This search looked for the strain along [001] under uniaxial stress at which ScAuSn (half-Heusler) had a mean nearest-neighbour distance of 2.847 Å, within 0.001 Å. All runs used RPBE in GPAW. Runs were limited to -1.5, 0, +1.5 and +3 %, and the answer was sought among these settings only.

The search began with a run at 0 % and a result of 2.841 Å. The result was too low, and it is known that stretching a crystal usually moves its atoms apart. The search therefore moved to +3 %, which gave 2.852 Å. A straight line through the last two runs reached the target at about +1.6 %. The nearest available setting was +1.5 %, which gave 2.846 Å. With this result inside the tolerance, the search was complete after three runs.

All runs made so far are collected in the following table in the order they were carried out.

| strain (%) | mean nearest-neighbour distance (Å) |
|---|---|
| 0 | 2.841 |
| 3 | 2.852 |
| 1.5 | 2.846 |